This entry documents a search for the share of Se replaced by Te at which PtSeS (single layer) attains a lattice parameter a of 3.6589 Å (tolerance 0.0070 Å), using PBE in VASP. The search is restricted to the computed settings, namely 0, 33.3, 66.7 and 100 %.

The search begins at 33.3 %, where the result is 3.7030 Å.

The result lies above the target. To establish the direction, a second calculation is performed at 0 %, which yields 3.6575 Å.

With this result the target of 3.6589 Å is met within the tolerance, and the search ends.